Screening crystals of space group P6_3mc for a target density

The goal is a density of 5.1 g/cm³, to within 0.2 g/cm³, among 11 crystals of space group P6_3mc. Candidates are calculated one after another with r2SCAN in the unnamed code. The table gives the known mean atomic mass of every candidate.

| candidate | mean atomic mass (u) |
|---|---|
| MgAuSn | 113.3 |
| MoN | 55.0 |
| NbGaGe2 | 77.0 |
| AlGa2N3 | 34.7 |
| HgS | 116.3 |
| Zn2CdTe3 | 104.3 |
| TiSiC2 | 25.0 |
| YScCO | 40.5 |
| SnC | 65.4 |
| Zn2CdSe3 | 80.0 |
| ZrTaAlC | 77.8 |

The mean atomic mass serves as a guide here, since earlier results for crystals of space group P6_3mc show that a higher mean atomic mass mostly comes with a higher density. First run: MoN, giving 9.1 g/cm³. Above the target. Next is AlGa2N3, whose mean atomic mass is lower at 34.7 u, with a result of 5.2 g/cm³. This crystal is the one sought, and the search ends here.